Which of 16 films with (110) faces has an electron affinity of 3.2 eV, to within 0.1 eV? The electron affinity is calculated with PBEsol in SIESTA 5.4.2, one candidate at a time. It should be borne in mind that the atomic positions and cell shapes come from a prior relaxation with r2SCAN. From earlier calculations, the band gap of each candidate is already known, as listed below.

| candidate | crystal structure | film | band gap (eV) |
|---|---|---|---|
| InAgSe2(110) | I-42d | 6.6 Å | 1.50 |
| AlN(110) | zinc blende | 15.5 Å | 2.73 |
| ZrSiO4(110) | I4_1/amd | 7.0 Å | 3.99 |
| SnC(110) | zinc blende | 7.1 Å, H-capped | 2.15 |
| Cd3TeSe2(110) | Cmc2_1 | 8.7 Å | 1.65 |
| HgCdTe2(110) | Pmc2_1 | 4.0 Å | 1.57 |
| AlGa2As3(110) | Cmc2_1 | 11.8 Å | 1.36 |
| Ge(110) | Ia-3 | 7.4 Å, H-capped | 0.69 |
| K2NaAlF6(110) | Fm-3m | 8.6 Å | 5.66 |
| Ba2FeBiO6(110) | Fm-3m | 5.8 Å | 0.73 |
| MgZn4O5(110) | I4/mmm | 6.4 Å | 1.32 |
| BaO2(110) | I4/mmm | 16.0 Å | 2.14 |
| AlAs(110) | zinc blende | 8.0 Å | 1.17 |
| Si(110) | Ia-3 | 4.7 Å, H-capped | 2.06 |
| SiC(110) | zinc blende | 9.2 Å, H-capped | 1.93 |
| Cs2PtH3F3(110) | Fmm2 | 12.4 Å | 2.34 |

We are guided by earlier results for films with (110) faces: within this group, a larger band gap mostly goes with a smaller electron affinity. We begin with Ge(110), and its electron affinity is found to be 3.7 eV. That is too high, so we turn to a crystal with a larger band gap: MgZn4O5(110), whose band gap is 1.32 eV. It gives 3.4 eV. A straight line through the last two results puts the target at a band gap of about 1.74 eV. Of the candidates left, Cd3TeSe2(110) (1.65 eV) comes nearest, and it gives 4.1 eV. Against expectation, Cd3TeSe2(110) moves us away from the target, so the band gap alone cannot guide the choice. We go on. To bring the value down, we move to AlN(110), whose band gap of 2.73 eV is larger. Its result is 2.9 eV. A linear estimate from the last two results points to a band gap of roughly 2.46 eV. Among those not yet tried, Cs2PtH3F3(110) lies nearest with 2.34 eV, and we obtain 2.9 eV. Too low, so a smaller band gap is wanted. We take SiC(110) (1.93 eV), which yields 3.2 eV. With this result we have found the crystal sought, and the search ends.